**Finding the biaxial strain in the (100) plane that gives Fe3Ni2 (C2/m) a target maximum atomic spin moment**

Using PBEsol in VASP 6.6.1, I searched for the biaxial strain in the (100) plane that gives Fe3Ni2 (C2/m) a maximum atomic spin moment of 2.448 μB, within 0.005 μB. My calculations cover -2.4, -1.2, 0, +1.2 and +2.4 % and nothing else.

The first run, at 0 %, gives 2.507 μB. That is too high, and from one run I cannot tell which way to go, so I make a second run at -1.2 %. It gives 2.484 μB. The last two runs, joined by a straight line, point to about -3.1 %. I take -2.4 % as the nearest setting and obtain 2.447 μB. This falls within the tolerance, so I ended the search.